### Search over biaxial strain in its plane for a target work function in LaTe3 (single layer)

At which biaxial strain in its plane does the work function of LaTe3 (single layer) reach 5.193 eV, within 0.009 eV? Calculations with PBE in Quantum ESPRESSO 7.5 answer this. At settings other than -1, -0.5, 0, +0.5 and +1 %, no runs can be done.

First run: +0.5 %, giving 5.165 eV. That is too low, and one run does not show which way to go, so a second run follows at −0.5 %. It gives 5.074 eV. From the last two results, a straight line suggests roughly +0.81 %. The nearest choice is +1 %, which gives 5.209 eV. The search ends without a match. Results for +0.5 % and +1 %, which are neighbours among the available settings, lie on either side of 5.193 eV, yet both fall outside the tolerance. The nearer one is +1 %, with 5.209 eV. Linear interpolation puts the target at roughly +0.82 %.